Among 12 crystals of space group P3m1 that contain iodine, the crystal with a minimum optical phonon frequency of 39.0 cm⁻¹, within 2.0 cm⁻¹, was searched for by calculating candidates individually with PET-OMat-S in UPET. Below, the candidates are listed together with their previously known mean atomic mass.

| candidate | mean atomic mass (u) |
|---|---|
| Co2IN | 64.69 |
| LuCuIN | 94.86 |
| MnZnPI | 69.55 |
| MgZnPI | 61.89 |
| Ca2SbI | 82.20 |
| Zn2AsI | 83.15 |
| Ba2SbI | 130.83 |
| CuAuI2 | 128.58 |
| Mg2AsI | 62.61 |
| CoNiPI | 68.88 |
| MnNiPI | 67.88 |
| MnCdPI | 81.31 |

The selection relied on a trend seen in earlier results for crystals of space group P3m1 that contain iodine, in which a higher mean atomic mass usually accompanies a lower minimum optical phonon frequency.

For the first candidate, CuAuI2, the calculation gave 21.8 cm⁻¹. With the result below the target, the search moved to LuCuIN, whose mean atomic mass is lower at 94.86 u, and obtained 37.9 cm⁻¹. This crystal thus satisfies the target of 39.0 cm⁻¹ and concludes the search.